Among 11 point defects in crystals that contain tantalum, I want one whose change in volume per atom is 1.8 %, within 0.2 %. I run PBE+D3(BJ) in VASP, one candidate after another.

From previous calculations, the candidates have the following distances to the site's neighbours:

| candidate | crystal structure | defect | mean distance to neighbours (Å) |
|---|---|---|---|
| TaNbSe3S | P3m1 | Sb-doped, cell of 24 atoms | 2.76 |
| TaMoSe4 | P-6m2 | Nb-doped, cell of 24 atoms | 2.59 |
| TaReMo2S8 | Imm2 | 12.5% Sb | 2.79 |
| TaSnSe2S2 | P3m1 | 5.56% Cl | 2.76 |
| TaInSe2S2 | Pm | Sn-doped, cell of 24 atoms | 2.65 |
| Ta2Se3S | P3m1 | Br-doped, cell of 24 atoms | 2.70 |
| TaWTe2Se2 | P3m1 | Bi-doped, cell of 24 atoms | 3.02 |
| TaSe2 | CdI2 type | 12.5% P, −2.25% biaxial strain in the (0001) plane | 2.46 |
| TaTeS | P-6m2 | 12.5% N | 2.04 |
| HfTaSe4 | P-6m2 | I-doped, cell of 24 atoms | 2.92 |
| TaW3SeS7 | P3m1 | 14.3% P | 2.52 |

My choice follows earlier results for point defects in crystals that contain tantalum, in which the change in volume per atom is mostly larger where the distance to the site's neighbours is larger.

1. Starting with TaSe2 with 12.5% P: −1.9 %.
2. Below target. The next choice is I-doped HfTaSe4, with a larger distance to the site's neighbours of 2.92 Å, giving 1.9 %.

This is the crystal I was looking for.